The task is to find the pressure that brings the mean nearest-neighbour distance of BaTiO3 (cubic perovskite) to 2.1837 Å, within 0.0030 Å. Calculations with PET-OMat-S in UPET answer it. At present the workflow accepts just the settings 0, 4, 8, 12 and 16 GPa.

The first run, at 16 GPa, gives 2.1243 Å. The current value is too low, and pressure usually brings the atoms closer together. The next run therefore uses 12 GPa and returns 2.1373 Å. A linear estimate from the last two runs puts the target near -2.3 GPa. We run the nearest available setting, 0 GPa, and get 2.1838 Å. That meets the tolerance, and the search for 2.1837 Å ends here.